The aim of this series of runs is to find the strain along [0001] under uniaxial stress at which the volume per atom of AlAgO2 (P6_3/mmc) reaches 11.12 Å³, within 0.01 Å³. Each run is a PET-OMAD-S calculation in UPET 0.3.1. Because runs are possible only at 0, +1, +2 and +3 %, any setting outside this list lies beyond what the data set can address.

The search begins at 0 %, where the result is 10.97 Å³. The value so far was too low, and since stretching a crystal usually gives it more volume, the search moved to +1 %, which gave 11.04 Å³.

A linear estimate from the last two runs places the target near +2.1 %, so the next run is made at the nearest available setting, +2 %. It yields 11.12 Å³. This is within the tolerance of the target, so the search ended here after three runs.

The following table records each of the runs described above, kept in the order in which they were made.

```
strain (%)  volume per atom (Å³)
0                          10.97
1                          11.04
2                          11.12
```